## ScGaB2N4 (P-42m) and strain along [110] under uniaxial stress: a step-by-step search for a wanted volume per atom

In this example we want to find the strain along [110] under uniaxial stress at which the volume per atom of ScGaB2N4 (P-42m) comes to 9.01 Å³, within 0.01 Å³. We answer this with calculations using SCAN in VASP. Only -0.8, 0, +0.8 and +1.6 % are available as settings for the runs, and any answer must be chosen from among them.

At 0 %, the starting point of the search, the result is 8.98 Å³. Because the current value is too low, we need to push it the other way. Here a basic physical fact helps: stretching a crystal usually gives it more volume. Following it, we choose +1.6 % and obtain 9.06 Å³. A straight line through the last two runs reaches the target at about +0.60 %. The nearest setting available is +0.8 %, and it gives 9.01 Å³. That result is close enough to the target, 9.01 Å³, and the search ends after three runs.